We sought the biaxial strain in the (100) plane at which the density of TiAl2Ni (Pmc2_1) reached 4.70 g/cm³ to within 0.01 g/cm³, using PBEsol calculations in GPAW. The available runs covered 0, +1, +2 and +3 % and no other settings.

The search began at +2 %, with a result of 4.62 g/cm³. The result so far was too low. It is known that stretching a crystal usually lowers its density, so 0 % was chosen next and gave 4.74 g/cm³. Following a straight line through the previous two runs to about +0.7 %, we ran at the nearest setting, +1 %, and obtained 4.68 g/cm³. No setting met the tolerance. The target of 4.70 g/cm³ lay between the results for 0 % and +1 %, which are neighbouring settings, but neither was close enough. The closest was +1 %, at 4.68 g/cm³, and a straight line between the two results reached the target at about +0.7 %.